**Identifying a crystal with a specified surface energy among films with (111) faces**

The aim of this search is to find which of 12 films with (111) faces has a surface energy of 1.72 J/m², within 0.07 J/m². The surface energy is calculated for one candidate at a time with PET-OMat-S in UPET.

Earlier calculations give the following values of the mean nearest-neighbour distance for the candidates.

```
candidate   crystal structure    film  mean nearest-neighbour distance (Å)
Ti2Ni(111)       antifluorite  16.7 Å                               2.5079
ZnPt3(111)         Cu3Au type   6.8 Å                               2.7358
In2Au(111)       antifluorite   7.5 Å                               2.8609
AgSn2(111)           fluorite   3.9 Å                               2.8926
Pd(111)                   fcc  15.9 Å                               2.7830
CoPt3(111)         Cu3Au type  11.1 Å                               2.6915
HfRh3(111)         Cu3Au type   9.0 Å                               2.7042
Ba2Si(111)       antifluorite  13.9 Å                               3.4945
YPb3(111)          Cu3Au type  17.0 Å                               3.2859
MnNi3(111)         Cu3Au type   8.2 Å                               2.4867
Ta(111)                   bcc   5.7 Å                               2.7077
CuRu3(111)         Cu3Au type   4.3 Å                               2.5287
```

Within films with (111) faces, earlier results suggest that the surface energy is mostly lower where the mean nearest-neighbour distance is larger. The candidates are chosen with this in mind.

1. The first candidate is Ba2Si(111), whose surface energy comes out as 0.27 J/m².
2. The result lies below the target. Accordingly, AgSn2(111) was selected, whose mean nearest-neighbour distance of 2.8926 Å is smaller. Its calculation yielded 0.32 J/m².
3. Because the result is too low, a candidate with a smaller mean nearest-neighbour distance followed, namely MnNi3(111) with 2.4867 Å. The calculated value is 2.06 J/m².
4. Joining the last two results by a straight line gives a mean nearest-neighbour distance of about 2.5660 Å for the target. Among those left, CuRu3(111) (2.5287 Å) is nearest, and its result was 1.76 J/m².

As this agrees with the target of 1.72 J/m², the crystal in question is the one sought, found after four runs.